### Finding the pressure that gives ZnS (wurtzite) the wanted minimum direct gap

For ZnS (wurtzite), we search for the pressure that gives a minimum direct gap of 2.671 eV, within 0.050 eV. Each run uses PBEsol in Quantum ESPRESSO. The workflow accepts only 0, 4, 8 and 16 GPa as settings, so the answer has to come from this list.

We start at 0 GPa and get 2.163 eV. Our first run sits at an extreme setting, and its value comes out too low. Only settings on one side remain, so we try 8 GPa next, which gives 2.518 eV. We keep going the same way and try 16 GPa, which gives 2.791 eV. Our runs at 8 GPa and 16 GPa enclose 2.671 eV, but both miss it by more than the tolerance, and no setting lies between them. We therefore report 16 GPa as the closest, with 2.791 eV. A linear estimate places 2.671 eV at about 12.5 GPa.